**Solving for strain along [1-100] under uniaxial stress at a prescribed band gap of W4Se7S (P3m1)**

Task: find the strain along [1-100] under uniaxial stress at which W4Se7S (P3m1) has a band gap of 1.074 eV (tolerance 0.009 eV). Method: GFN1-xTB, in tblite 0.8.0. Runs can be made only at 0, +1.2, +2.4 and +3.6 %.

First run, at 0 %: 1.134 eV. Since the first run already sat at an end of the range and came out too high, every remaining candidate lies on one side of it. Next: +1.2 %. Result: 1.131 eV. Continuing in the same direction, to +2.4 %: 1.072 eV. The result lies within the tolerance around the target 1.074 eV. The search stops after three runs.

The runs, in order of execution:

```
strain (%),band gap (eV)
0,1.134
1.2,1.131
2.4,1.072
```